Goal: find the biaxial strain in the (100) plane at which the density of states near the Fermi level of Cu6SbAsS8 (Pm) equals 0.322 states/eV per atom to within 0.004 states/eV per atom. Method: LDA calculations in GPAW 26.7.0 with local orbitals. All structures had first been relaxed with PBE. The properties were then calculated with another method. The available settings are -2.4, -1.2, 0, +1.2 and +2.4 %. Values between them cannot be run.

Starting at 0 %, the calculation gives 0.337 states/eV per atom. The result is too high, and one point does not give a direction. A second run at +2.4 % gives 0.399 states/eV per atom. The last step went the wrong way. The next run is on the other side, at −2.4 %. It gives 0.311 states/eV per atom. The target is between what −2.4 % and 0 % give. The next setting, −1.2 %, lies between them and gives 0.320 states/eV per atom. This lies within the tolerance around the target, and the search is complete after four runs. An interpolation between the runs places exactly 0.322 states/eV per atom at about −1.06 %.

The table below lists all runs described above, in the order in which they were made.

\begin{tabular}{lr}
\hline
strain (\%) & DOS within 0.4 eV of the Fermi level (states/eV per atom) \\
\hline
0 & 0.337 \\
2.4 & 0.399 \\
-2.4 & 0.311 \\
-1.2 & 0.320 \\
\hline
\end{tabular}